One at a time, 17 crystals that contain indium are calculated with PBE in the unnamed code until one has a minimum optical phonon frequency of 150 cm⁻¹, within 4 cm⁻¹.

Known values of bulk modulus from earlier calculations:

```
candidate    structure  bulk modulus (GPa)
ZnIn2SiO6        P-6m2              109.40
GaIn5N6           Pmm2              127.26
AlGaIn2S6           R3               78.94
La3In       Cu3Au type               37.53
Y2ScInN4        I4/mmm              161.24
Lu3InS4          Pm-3m               81.38
La4InSi4Sn        P4/m               61.69
In2AsP           I-42d               53.59
AlGaIn2Se6          R3               61.09
ScGaIn2O6        P-6m2              158.87
In2CuAg4Pd        Pmm2               94.12
YIn2N3           P-3m1              156.11
BaSrIn2O5           Cc               92.85
AlGa2InO6           R3              184.27
InCu7O4           C2/m               80.16
ScAlIn2O6           R3              170.03
LaGaIn2O6           R3              133.19
```

In earlier results for crystals that contain indium, bulk modulus and minimum optical phonon frequency mostly rise together, a higher bulk modulus coming with a higher minimum optical phonon frequency. The next candidate is chosen accordingly.

For AlGaIn2S6, the first candidate, the minimum optical phonon frequency is 68 cm⁻¹.

That is too low, so a crystal with a higher bulk modulus comes next: ScAlIn2O6, with 170.03 GPa. It gives 148 cm⁻¹.

This crystal is the one looked for, found after two runs.